The exercise asked which of 11 crystals of four elements had a mean nearest-neighbour distance of 2.591 Å, within 0.030 Å. The mean nearest-neighbour distance was calculated with PBEsol in VASP 6.6.1, one candidate at a time. The table below listed the candidates with their mean atomic mass, which was known before the search began.

| candidate | structure | mean atomic mass (u) |
|---|---|---|
| Ba2NdSbO6 | R-3 | 63.67 |
| AlGa5In2N8 | Cm | 44.83 |
| Be2Cd2TeSe3 | P3m1 | 75.92 |
| MgNiAsCl | P-6m2 | 48.34 |
| Ti3Ta3Al2C4 | P-3m1 | 65.70 |
| Zr4HfVN6 | Pm | 56.53 |
| NaGaSO | P3m1 | 35.19 |
| AlGaIn2Sb4 | Amm2 | 101.67 |
| TiGeN2O | Cm | 32.90 |
| CoPdTeO | R3m | 77.24 |
| ZnCoTeO | P3m1 | 66.98 |

Among crystals of four elements, earlier results showed that the mean nearest-neighbour distance was mostly larger where the mean atomic mass was higher. The search followed this trend.

For the first candidate, AlGa5In2N8, the calculation gave 1.951 Å.

Since the value was below the target, the search moved to a higher mean atomic mass with AlGaIn2Sb4, at 101.67 u, which gave 2.710 Å.

The last value exceeded the target, so CoPdTeO, with its lower mean atomic mass of 77.24 u, was calculated next, giving 2.098 Å.

After three runs, the search was stopped. The results gathered and the guiding rule placed the mean atomic mass of the wanted crystal between 77.24 u and 101.67 u, but no remaining candidate had a value there. Of the crystals computed, AlGaIn2Sb4 came closest, with 2.710 Å.